This search goes through 10 crystals of space group Cmm2 that contain oxygen to find a volume per atom of 13.5 Å³ within 0.2 Å³. The calculations use SevenNet-0+D3(BJ) in SevenNet, one candidate at a time.

The candidates and their known mean atomic masses are listed below.

```
candidate   mean atomic mass (u)
Ba3HfTi2O9                 55.35
Ti2SiSnO8                  30.88
ZrHfTi2O8                  41.12
Si2GeSnO8                  31.29
ZrSn2PbO8                  55.32
Ba3ZrTi2O9                 49.53
HfSi2GeO8                  36.27
ZrSi2GeO8                  29.00
Zr2SnPbO8                  53.03
Hf2SiSnO8                  52.65
```

Earlier results for crystals of space group Cmm2 that contain oxygen show that those with a higher mean atomic mass mostly have a larger volume per atom. This guides the choice among the candidates. The first calculation, for ZrHfTi2O8, gives 11.7 Å³. The value lies below the target. The next choice is Hf2SiSnO8, with a higher mean atomic mass of 52.65 u. It gives 11.3 Å³. Against expectation, the result for Hf2SiSnO8 is further from the target. The mean atomic mass gives only a rough guide. Since the value is too low, Ba3HfTi2O9 is taken next for its higher mean atomic mass of 55.35 u. The result is 13.6 Å³. This value is within the tolerance. The search ends with this crystal, after three runs.